Computational screening of crystals of space group P2/m by minimum direct gap

Which of 11 crystals of space group P2/m has a minimum direct gap of 0.697 eV, within 0.030 eV? We calculate minimum direct gap for one candidate at a time, at the LDA level with CP2K. Earlier calculations give the volume per atom of each candidate, as listed below.

| candidate | volume per atom (Å³) |
|---|---|
| Sc2AlInN4 | 10.6 |
| Y2ScInN4 | 12.8 |
| ScGa2InN4 | 10.5 |
| Si3Ge | 20.1 |
| SiSeS | 19.1 |
| GeSnS4 | 20.0 |
| Y2AlGaN4 | 11.3 |
| AlGaCu2O4 | 10.2 |
| Sc2AlIn3N6 | 11.2 |
| ScAlCu2O4 | 10.9 |
| Y4AsClO4 | 16.2 |

Guided by earlier results for crystals of space group P2/m, in which a larger volume per atom mostly accompanies a smaller minimum direct gap, the search picks candidates accordingly. The calculation for Y4AsClO4 comes first and returns 1.225 eV. Next is Si3Ge, whose volume per atom of 20.1 Å³ is larger. Its result is 0.565 eV. Following a straight line through the last two results points to a volume per atom of roughly 19.3 Å³. The nearest candidate, SiSeS with 19.1 Å³, gives 0.711 eV. This crystal is the one sought, and the search ends after three runs.